## A hunt through crystals that contain lead for a given minimum direct gap

Can one of 12 crystals that contain lead reach a minimum direct gap of 0.45 eV? A match within 0.08 eV counts. We test candidates one after another with PW91, run in GPAW. The structures themselves were not relaxed here. That was done before, with PBE.

The mean atomic mass of every candidate is already known. The table lists it.

```
candidate    structure  mean atomic mass (u)
Cs2SnPbICl5       Pmmm                  89.6
ZrSnPb2O6        Fm-3m                  72.0
SrTi2PbO6       P4/mmm                  48.7
SrZrTiPbO6          Pm                  53.0
ZrTiPb2O6         I4mm                  64.9
TiSnPb2O6         P4mm                  67.7
HfSnPb2O6       P4/mmm                  80.8
HfSnPb2O6         Pmm2                  80.8
ZrTiPb2O6         P4mm                  64.9
CdPb5Se2S4        C2/m                 119.5
Pb3TeSe2          Immm                 151.2
ZrHfPb2O6          R3m                  78.0
```

For crystals that contain lead, earlier results point one way. When the mean atomic mass is higher, the minimum direct gap is mostly smaller. That helps decide which candidate to try.

The first candidate is ZrHfPb2O6. Its minimum direct gap comes out at 3.04 eV. The result is above the target. We turn to a crystal with a higher mean atomic mass: Pb3TeSe2, at 151.2 u. Its result is 0.50 eV. That is close enough to 0.45 eV. The search among the crystals ends here.